We want to know at what biaxial strain in the (001) plane the band gap of PbTe (rock salt) comes to 1.609 eV, give or take 0.005 eV. To find out, we run PBE0@PBE in GPAW 26.7.0. Structure relaxation was done beforehand, using PBEsol. The settings we are able to run are -1, -0.5, 0, +0.5 and +1 %, and no others.

Starting at 0 %, we obtain 1.587 eV.

The value is below the target, but from a single run we cannot tell the direction. A second run at +1 % gives 1.634 eV.

From the last two runs, a linear estimate puts the target at roughly +0.47 %. We run at +0.5 %, as close as we can get, and obtain 1.612 eV.

The run at +0.5 % gives 1.612 eV, which is within tolerance. The search took three runs.